The target is a mean nearest-neighbour distance of 1.453 Å for C (single layer), within 0.003 Å. The corresponding biaxial strain in its plane is located by a sequence of PBEsol calculations in VASP 6.6.1. Within the present scheme, calculations are possible exclusively at -2.4, -1.2, 0, +1.2 and +2.4 %.

The initial run is made at +1.2 % and yields 1.438 Å. The current value is too low. It is known that stretching a crystal usually moves its atoms apart. The search therefore moves to +2.4 %, which yields 1.455 Å. Since this is within the tolerance, the search terminates here, having required two runs.